## Finding the biaxial strain in the (010) plane that gives Si6Ge3Sn7 (Pm) a target volume per atom

This workflow looks for the biaxial strain in the (010) plane that brings the volume per atom of Si6Ge3Sn7 (Pm) to 27.2 Å³, with a tolerance of 0.1 Å³. The calculations use PBEsol in VASP 6.6.1. The set of settings for which runs can be carried out is fixed to -1.5, 0, +1.5 and +3 %.

A first run is made at 0 %. It gives 26.4 Å³. So far the value is too low. It is known that stretching a crystal usually gives it more volume, and this points to +1.5 % as the next setting. The run there returns 26.9 Å³. A linear estimate from the last two results places the target near +2.4 %. The next run is therefore at +3 %, the closest setting available, and it gives 27.4 Å³. The search ends without a setting inside the tolerance. Between +1.5 % and +3 %, two adjacent settings, the result passes through 27.2 Å³, yet neither run is close enough. The nearer one is +3 %, giving 27.4 Å³, and a linear estimate puts the target at roughly +2.4 %.

Each run mentioned above is summarised in the table that follows, in the order it was made.

| strain (%) | volume per atom (Å³) |
|---|---|
| 0 | 26.4 |
| 1.5 | 26.9 |
| 3 | 27.4 |